The task is to find, among 10 crystals of space group P-3m1 that contain antimony, one with an elastic constant C13 of 36 GPa within 2 GPa. Candidates are calculated one by one with PET-MAD-S 1.6 in UPET 0.3.1. The formation energy of each candidate is known from earlier calculations and is listed below.

\begin{tabular}{lr}
\hline
candidate & formation energy (eV/atom) \\
\hline
AlIn2SbP2 & -0.140 \\
SrSn2Sb2 & -0.340 \\
BaCd2Sb2 & -0.705 \\
Ba2NbSbSe6 & -1.264 \\
CaPb2Sb2 & -0.381 \\
In2AuSb3 & -0.023 \\
BaCa2Sb2 & -1.301 \\
SrCaCd4Sb4 & -0.620 \\
Ag2AuSb & 0.160 \\
Ba2NbSbS6 & -1.438 \\
\hline
\end{tabular}

The search is guided by a trend seen in earlier results for crystals of space group P-3m1 that contain antimony: where the formation energy is higher, the elastic constant C13 is mostly higher as well. Starting with SrSn2Sb2, the result is 18 GPa. To raise the result, a crystal with a higher formation energy is taken: In2AuSb3 (−0.023 eV/atom). Its result is 37 GPa. The result lies within the tolerance, so this crystal is the one sought. The search took two runs.